Calculations with PBE, performed in the unnamed code, are used to find the share of Pb replaced by Ta that brings the density of SiGe4Pb3 (P-43m) to 6.45 g/cm³ within 0.04 g/cm³. Only the settings 0, 33.3, 66.7 and 100 % could be sampled in the runs.

At 100 %, a value of 7.26 g/cm³ is obtained. A value that was too high was obtained at the extreme setting used first, so that only one side of the range was left to be searched. The calculation with 66.7 % gave 6.90 g/cm³.

Assuming a linear dependence between the last two points, the target would be reached at about 25 %. At 33.3 %, the nearest setting available, 6.75 g/cm³ is obtained. The previous step went in the right direction but not far enough. The next calculation is therefore performed further on, at 0 %, and gives 6.47 g/cm³. The result therefore agrees with the target of 6.45 g/cm³ within the tolerance, so no further runs were made. In total, four runs were required.